For 14 crystals of three elements, the question is which one has a band gap of 4.29 eV, give or take 0.20 eV. The band gap of each candidate is calculated in turn with BLYP in the unnamed plane-wave code.

The following table lists the known mean atomic mass of each candidate.

\begin{tabular}{lrr}
\hline
candidate & structure & mean atomic mass (u) \\
\hline
LiTaO3 & cubic perovskite & 47 \\
Ga3As2P & Imm2 & 65 \\
Zn3CdO4 & Pm & 47 \\
Al2AsN & Cm & 36 \\
Al3As2P & Imm2 & 44 \\
In3As2P & Imm2 & 88 \\
KTaO3 & cubic perovskite & 54 \\
LaAgO2 & P6\_3/mmc & 70 \\
MgSiO3 & R-3 & 20 \\
BaZrN2 & P4/nmm & 64 \\
GaPO4 & I-4 & 27 \\
Li9Bi2Sb & Immm & 50 \\
BPO4 & I-4 & 18 \\
AlPO4 & I-4 & 20 \\
\hline
\end{tabular}

Among crystals of three elements, a higher mean atomic mass has mostly gone with a smaller band gap in earlier results, and the search uses this as a guide.

Starting with Li9Bi2Sb, the calculation gives 0.67 eV. The result falls short of the target. Moving to a lower mean atomic mass, the next candidate is BPO4 (18 u), which gives 7.19 eV. By a linear estimate from the last two results, the target corresponds to a mean atomic mass of about 32 u. Among those left, Al2AsN is nearest with 36 u. It gives 1.34 eV. The last two results, joined by a straight line, point to a mean atomic mass near 27 u. Next is GaPO4, whose mean atomic mass of 27 u is the closest remaining. The result is 4.54 eV. No crystal was found. The search rule, together with the values computed so far, places the wanted mean atomic mass between 27 u and 36 u. None of the candidates not yet computed lies in this window. For reference, the nearest result was that of GaPO4: 4.54 eV.